Out of 8 films with (010) faces, the aim was to find one with an ionisation energy of 5.37 eV, allowing 0.06 eV. Candidates were calculated one after another with RPBE in SIESTA. We took the crystal structures as previously relaxed with PBEsol.

Earlier calculations had given the band gap for every candidate. These values are collected in the following table.

```
candidate     crystal structure    film  band gap (eV)
HfSnO4(010)              P2_1/m   3.5 Å            3.0
TiO2(010)                P2_1/c   7.3 Å            1.9
Si2GeC(010)                  Cm   6.8 Å            0.3
NbVO5(010)                   Cm   7.4 Å            1.9
GeSn2N4(010)             P2_1/m   6.6 Å            0.5
PbSO3(010)               P2_1/m   8.0 Å            2.6
AgPS3(010)                 C2/m  10.1 Å            1.5
AlInO3(010)                  Cc  12.1 Å            2.2
```

The choice was guided by earlier results for films with (010) faces: among them, a larger band gap mostly came with a higher ionisation energy.

The first candidate was PbSO3(010), whose ionisation energy came out as 5.73 eV. The last value exceeded the target, so AlInO3(010), with its smaller band gap of 2.2 eV, was calculated next, giving 6.37 eV. The rule of thumb failed for AlInO3(010), whose result moved away from the target. Since band gap evidently did not settle the matter alone, we carried on. Since the last result was too high, a candidate with a smaller band gap was taken. For AgPS3(010) (1.5 eV), 5.06 eV was obtained. The last value fell short of the target, so TiO2(010), with its larger band gap of 1.9 eV, was calculated next, giving 5.34 eV. The value was close enough to 5.37 eV, and the search stopped with this crystal.